Our aim was to locate the pressure at which ZrRu3N4 (Cmmm) has a lattice parameter a of 5.6253 Å, allowing a deviation of 0.0040 Å, and we did this through a series of PBEsol calculations in VASP. Only the settings 0, 3, 6 and 12 GPa were available for runs, and no values between them have been computed.

At 0 GPa, the first calculation returned 5.6489 Å.

The value obtained so far was too high, and since pressure usually shortens the lattice parameters, the search moved to 3 GPa, which gave 5.6280 Å. Since this is within the tolerance, the search was complete.